The question here is which of 9 crystals that contain sulfur has a density of 6.219 g/cm³, to within 0.060 g/cm³. I calculated the density of the candidates one after another with Stillinger-Weber, using LAMMPS 22 Jul 2025. The candidates and their known mean atomic masses are shown in the table below.

```
candidate,mean atomic mass (u)
CdHgSeS (Ima2),106
CdHgS2 (P3m1),94
Zn2SeS (Cm),60
Zn3CdSeS3 (Amm2),60
Zn5CdSe2S4 (P3m1),60
Cd4HgSe4S (R3m),100
Zn2Cd2TeS3 (Pmm2),72
Zn2Cd2Te2SeS (Amm2),90
Cd3HgSe3S (R3m),101
```

Earlier results for crystals that contain sulfur show that those with a higher mean atomic mass mostly have a higher density. I used this trend to guide the choice of candidates.

I started the search with Zn3CdSeS3, whose density came out as 4.603 g/cm³.

Since the result is below the target, the next candidate was Cd4HgSe4S, with a higher mean atomic mass of 100 u. This gave 6.097 g/cm³.

Drawing a straight line through the two most recent points, I expect the target at a mean atomic mass of roughly 103 u. I therefore calculated Cd3HgSe3S, whose mean atomic mass of 101 u is the closest left, and obtained 6.191 g/cm³.

The crystal thus meets the criterion, and the search was complete after three runs.